## Finding a target minimum direct gap for MgSnO2 (Imma) by varying the strain along [010] under uniaxial stress

At which strain along [010] under uniaxial stress does the minimum direct gap of MgSnO2 (Imma) reach 2.62 eV, within 0.02 eV? We answer this with calculations using HSE06@PBE in GPAW. Before these calculations, the crystal structures had been relaxed with a different method, r2SCAN+D3(BJ). Runs are available at -3.6, -2.4, -1.2 and 0 % and at no other settings.

A first calculation at -2.4 % yields 2.36 eV. The value is below the target, but a single run does not show the direction. A second run at -3.6 % gives 2.22 eV.

The straight line through our last two points crosses the target near -0.2 %. Running at 0 %, the closest setting, gives 2.61 eV. This result is close enough to the target, so the search stops after three runs.